On the pressure needed for a given lattice parameter c in IrMoO6 (P4/mmm)

To find the pressure that brings the lattice parameter c of IrMoO6 (P4/mmm) to 7.485 Å within 0.010 Å, runs with PBE in Quantum ESPRESSO are made at several settings. Runs could be performed at 0, 5, 10 and 20 GPa and at no other settings.

Starting at 5 GPa, the value obtained is 7.538 Å. The value so far was too high. Since pressure usually shortens the lattice parameters, the next run moved to 20 GPa, which gave 7.399 Å. Drawing a straight line through the last two results puts the target near 10.7 GPa, so the next run is at 10 GPa, the closest setting available. It gives 7.488 Å. That result is within the tolerance, and no further runs were needed.